The lattice parameter c of Zn2Hg4Te3Se3 (Pm) is to be brought to 10.594 Å, within 0.003 Å, by choosing the share of Se replaced by S. The calculations use LAMMPS with Stillinger-Weber. Calculations can be done at 0, 33.3, 66.7 and 100 % and at no other setting.

At 0 %, the first run gives 10.707 Å. A value that is too high at the outermost setting leaves a single direction open. The search therefore continues with 33.3 % and obtains 10.644 Å.

By a linear estimate from the last two runs, the target lies at about 60 %. The next run is at 66.7 %, the nearest available setting, and gives 10.604 Å. The last step went the right way but not far enough, so the next run is at 100 %, further on. It gives 10.589 Å. No available setting meets the target. The target of 10.594 Å falls between the results of the neighbours 66.7 % and 100 %, neither of which is close enough, and the nearer one is 100 % at 10.589 Å. Linear interpolation places the target at about 89 %.

For reference, the runs are listed below in the sequence in which they were performed.

| share replaced (%) | c (Å) |
|---|---|
| 0 | 10.707 |
| 33.3 | 10.644 |
| 66.7 | 10.604 |
| 100 | 10.589 |